Here, 10 crystals that contain lead are candidates, and the task is to find one whose effective electron mass is 0.12 mₑ, within 0.03 mₑ. Effective electron mass is calculated for each in turn with PBE in CP2K 2026.2. PBEsol was used beforehand to relax the crystal structures. Each candidate's band gap, known from earlier calculations, is given in the following table.

| candidate | band gap (eV) |
|---|---|
| Hf2Si3PbN8 (C2) | 1.570 |
| CaAlPbBiO6 (F-43m) | 0.357 |
| PbZrO3 (Pnma) | 2.619 |
| Pb2TeO5 (C2/c) | 1.930 |
| Pb3TeSeS (P3m1) | 0.425 |
| BaHf2PbO6 (Pmm2) | 3.641 |
| CsRbSn2Pb2O7 (P3) | 2.894 |
| CsRbPb2Br6 (P4/mmm) | 1.668 |
| NaTlPb2I6 (P4/mmm) | 1.191 |
| CaSnPbCl6 (P312) | 2.963 |

Earlier results for crystals that contain lead show that those with a larger band gap mostly have a larger effective electron mass, and this guides the choice.

Starting with CaSnPbCl6, the effective electron mass comes out as 0.61 mₑ.

Too high. Next comes NaTlPb2I6, whose band gap is smaller at 1.191 eV, and it gives 0.15 mₑ.

This is within the tolerance of the target, so this crystal is the one sought.